## Candidates for a given band gap among crystals of space group Pm

Among 9 crystals of space group Pm, a crystal with a band gap of 1.55 eV, within 0.10 eV, is sought. Candidates are calculated one after the other with rev-vdW-DF2 in CP2K. Before the values were calculated, the structures were relaxed with r2SCAN.

For all candidates, the mean atomic mass is known in advance. The values are given in the following table.

| candidate | mean atomic mass (u) |
|---|---|
| ZrZnAl2N4 | 33.3 |
| TaNbN2 | 75.5 |
| Al3GaAs2P2 | 45.3 |
| ZnAl2SiN4 | 25.4 |
| Ni3Cu3Sn2 | 75.5 |
| Zr2TiWSi4 | 65.8 |
| ZnAl2SnN4 | 36.8 |
| ZnAl2GeN4 | 31.0 |
| HfZnAl2N4 | 44.2 |

Among crystals of space group Pm, a higher mean atomic mass has mostly been found together with a smaller band gap in earlier results. The choice of the next candidate is guided by this.

A first calculation was made for Ni3Cu3Sn2, giving 0.00 eV.

To bring the result up, a candidate with a lower mean atomic mass is needed. The next calculation is for Al3GaAs2P2, with a mean atomic mass of 45.3 u, and gives 1.52 eV.

This is the crystal that was looked for, and no further candidates are examined. In total, two runs were required.